The task is to find the biaxial strain in the (11-20) plane at which BaAgBi (P6_3/mmc) has a mean nearest-neighbour distance of 3.0877 Å. A deviation of 0.0050 Å is allowed. Each run uses MACE-MPA-0 in MACE. Only a fixed set of settings is available. These are -3, -1.5, 0, +1.5 and +3 %.

We begin with -1.5 %. This gives 3.1301 Å. The last result was too high. The next step follows from the fact that stretching a crystal usually moves its atoms apart. We therefore try -3 %. The run gives 3.0898 Å. This value is close enough to the target. No further runs are needed.